## Finding the share of Sc replaced by Y that gives ScAlInN3 (P3m1) a target lattice parameter a

For ScAlInN3 (P3m1), we search for the share of Sc replaced by Y that gives a lattice parameter a of 3.157 Å within 0.006 Å, using r2SCAN in the unnamed plane-wave code. Runs exist only at the following settings: 0, 25, 50, 75 and 100 %.

Starting at 75 %, the calculation gives 3.213 Å. That is too high, and one run does not show which way to go, so a second run follows at 25 %. It gives 3.156 Å.

That matches the target of 3.157 Å within the tolerance, and the search ends after two runs. Interpolated between the runs, exactly 3.157 Å corresponds to about 25.9 %.